We look for the share of S replaced by Se that brings the heat capacity at 300 K of YS (rock salt) to 24.53 J/(K·mol of atoms), allowing a deviation of 0.06 J/(K·mol of atoms). Each run uses PBEsol in VASP 6.6.1. We are restricted to runs at 0, 25, 50, 75 and 100 %.

A first run is made at 50 %, and it gives 24.26 J/(K·mol of atoms). Since the result is too low and one point alone does not give a direction, a second run follows at 75 %. The result is 24.55 J/(K·mol of atoms). Since this value lies within the tolerance, no further run is needed. Interpolated between the runs, the value would equal 24.53 J/(K·mol of atoms) at about 73.3 %.